At which biaxial strain in the (100) plane does the mean nearest-neighbour distance of Sr2RuO4 (I4/mmm) come to 2.1550 Å? The tolerance is 0.0020 Å. To answer this, I ran PET-OMat-S calculations in UPET 0.3.1. Runs are possible only at the following settings: 0, +1, +2 and +3 %.

A first run is made at 0 %. It gives 2.1315 Å.

So far the result is too low. Since stretching a crystal usually moves its atoms apart, the next setting should be +2 %. The run with +2 % gives 2.1551 Å. This is within the tolerance. The search is complete.